Calculations with G0W0@PBE in VASP 6.6.1 are made for one candidate after another, to find which of 13 crystals that contain selenium has a band gap of 4.39 eV within 0.10 eV. The crystal structures had been relaxed beforehand with a different method, PBEsol.

Each candidate's mean atomic mass is known beforehand and given in the table.

\begin{tabular}{lrr}
\hline
candidate & structure & mean atomic mass (u) \\
\hline
Li4SeS & R-3m & 23.13 \\
Na3SbSe4 & I-43m & 63.33 \\
Cu2Se & Pn-3m & 68.69 \\
ZrHfSe2O2 & Pmm2 & 76.61 \\
Zn2Sn2SeS3 & P3m1 & 67.92 \\
BeSe & wurtzite & 43.99 \\
Al2GaInSe2S4 & Pm & 52.47 \\
SiSe2 & I-42d & 62.01 \\
Ca2TeSe & R3m & 71.68 \\
Cd2PbSeS2 & P3m1 & 95.85 \\
RuSe2 & Pnnm & 86.34 \\
K2PdSe2 & Immm & 68.51 \\
Cs2SeBr6 & Fm-3m & 91.58 \\
\hline
\end{tabular}

Previous calculations on crystals that contain selenium show a tendency for the band gap to be smaller when the mean atomic mass is higher, and this informs the selection.

The first candidate is ZrHfSe2O2, whose band gap comes out as 1.62 eV. As the value is below the target, Li4SeS is tried next, having a lower mean atomic mass (23.13 u). It yields 4.54 eV. This is too high, so a crystal with a higher mean atomic mass is taken next: BeSe, whose mean atomic mass is 43.99 u. It gives 4.39 eV. This lies within the tolerance of the target, and the crystal is the one looked for. The search ends after three runs.